The aim is a crystal with a density of states near the Fermi level of 0.81 states/eV per atom, within 0.02 states/eV per atom, chosen from 11 crystals that contain titanium. Candidates are calculated one by one with PBE in VASP.

The table below lists the volume per atom of every candidate, taken from earlier calculations.

```
candidate          volume per atom (Å³)
ZrTiSi2 (Cmmm)                    16.39
TiWSn6 (C2/m)                     22.66
HfTi2MoN4 (P3m1)                  10.25
Y3Ti3Al2C2 (P4mm)                 18.76
TiGaCu6 (P4/mmm)                  13.00
HfTiCN (R3m)                      11.05
TiNb2C (P6_3/mmc)                 15.16
TiAlWC (R3m)                      13.75
TiTaRu2 (P4/mmm)                  15.26
ZrHf2TiN4 (Cmmm)                  11.31
TiPtSi2 (P4/mmm)                  14.34
```

Earlier results for crystals that contain titanium show that those with a larger volume per atom mostly have a higher density of states near the Fermi level. I use this to guide my choice.

I start with Y3Ti3Al2C2, whose density of states near the Fermi level comes out at 0.71 states/eV per atom. That is too low, so I turn to a crystal with a larger volume per atom: TiWSn6, at 22.66 Å³. It gives 0.80 states/eV per atom. This is near enough to 0.81 states/eV per atom, and I take this crystal as the one sought.